### Screening crystals that contain rhenium for a target density

Out of 10 crystals that contain rhenium, I wanted one whose density came to 11.2 g/cm³ within 0.3 g/cm³. I ran LDA calculations in VASP 6.6.1, one candidate after another.

Here is the mean atomic mass for each candidate, which was known beforehand.

| candidate | mean atomic mass (u) |
|---|---|
| AuRe3 (Cu3Au type) | 189 |
| CdRe (P4/mmm) | 149 |
| Pd3Re (Cu3Au type) | 126 |
| Cd3Re (Cu3Au type) | 131 |
| ZnRe (P4/mmm) | 126 |
| TaRe (Cmmm) | 184 |
| ReSb (rock salt) | 154 |
| NaReS2 (R-3m) | 68 |
| HfRe3 (Cu3Au type) | 184 |
| GaReSi (P4/nmm) | 95 |

I relied on a trend seen in earlier results for crystals that contain rhenium: a higher mean atomic mass mostly came with a higher density.

The search began with TaRe, for which I got 19.4 g/cm³. Too high, so I moved to a lower mean atomic mass and tried GaReSi, whose mean atomic mass is 95 u. The result was 11.8 g/cm³. The result was above the target, so the next candidate needed a lower mean atomic mass. I chose NaReS2 (68 u), which gave 6.9 g/cm³. After three runs, I stopped the search with nothing found. The target was 11.2 g/cm³. The results and the search rule put the wanted mean atomic mass between 68 u and 95 u, and no candidate left untried had a mean atomic mass there. The nearest we got was GaReSi, with 11.8 g/cm³.